## Target lattice parameter c for Sn4Se3S5 (R3m): search over share of Se replaced by Te

For Sn4Se3S5 (R3m), the share of Se replaced by Te is varied until the lattice parameter c comes to 19.347 Å within 0.040 Å. Runs use VASP 6.6.1 with r2SCAN. Each run must use one of the following settings: 0, 33.3, 66.7 and 100 %.

A first run at 33.3 % yields 18.809 Å. The result lies below the target, and a single run gives no direction. The run at 66.7 % gives 19.091 Å.

The last two runs give a linear estimate of about 97 %, so the next run is at 100 %, the nearest available setting. It gives 19.338 Å. This meets the target 19.347 Å within the tolerance. The search ends here, after three runs.